Task: find the share of Ti replaced by Cd at which the volume per atom of YTi2Si2 (P-3m1) reaches 20.50 Å³, within 0.07 Å³. Calculations with PBEsol in the unnamed plane-wave code answer this. The available settings are 0, 16.7, 50, 83.3 and 100 %, and nothing in between can be run.

The first run, at 83.3 %, gives 21.46 Å³. That is too high. One run cannot show which way to go, so a second one follows at 16.7 %. It gives 20.46 Å³. This lies within the tolerance. Done in two runs.